### Films that contain cadmium: a search by ionisation energy

Among 12 films that contain cadmium, which one has an ionisation energy of 5.306 eV, within 0.060 eV? Calculations with PBE in VASP 6.6.1 check one candidate at a time.

We already have the band gap of each candidate from earlier calculations. They are listed below.

```
candidate	crystal structure	film	band gap (eV)
Mg2CdHgTe4(010)	Cm	11.7 Å	1.45
Mg2ZnCdO4(11-20)	R3m	4.7 Å	1.18
AlInCdO4(11-20)	R3m	6.7 Å	1.23
MgCdSeS(11-20)	P3m1	8.4 Å	2.13
CdSb(001)	Pbca	4.4 Å	1.03
ZnCd2Se3(100)	I-4m2	6.4 Å	1.49
Cd5Te4Se(010)	R3m	4.6 Å	1.91
Zn3CdO4(11-20)	P3m1	8.4 Å	0.96
MgZnCdO3(11-20)	P3m1	7.9 Å	0.90
CdSb2(100)	Pna2_1	22.7 Å	0.68
ZnCdTeSe(11-20)	P3m1	6.5 Å	1.76
Cd2TeS(110)	–	9 Å, S at the surface	0.95
```

Earlier results for films that contain cadmium help here. In these, the ionisation energy is mostly higher when the band gap is larger.

First candidate: MgZnCdO3(11-20). Result: 5.149 eV. That is too low. So a crystal with a larger band gap is next: CdSb(001), with 1.03 eV. It gives 4.467 eV. The rule of thumb did not hold for CdSb(001). Its result moved away from the target. The band gap is not all that counts. The search goes on. As the value is too low, ZnCdTeSe(11-20) is calculated next, its band gap being larger at 1.76 eV. The result is 5.625 eV. Linear estimate for the band gap: about 1.56 eV. Nearest remaining candidate: ZnCd2Se3(100), with 1.49 eV. Result: 5.601 eV. The result is above the target. We pick a crystal with a smaller band gap. This is AlInCdO4(11-20), at 1.23 eV. It gives 6.047 eV. The result for AlInCdO4(11-20) moved away from the target. This goes against the rule of thumb. So the band gap is not all that counts. The search goes on. As the value exceeds the target, a candidate with a smaller band gap is chosen, namely Mg2ZnCdO4(11-20) (1.18 eV), which yields 5.270 eV. The result meets 5.306 eV. This is the crystal we sought, found after six runs.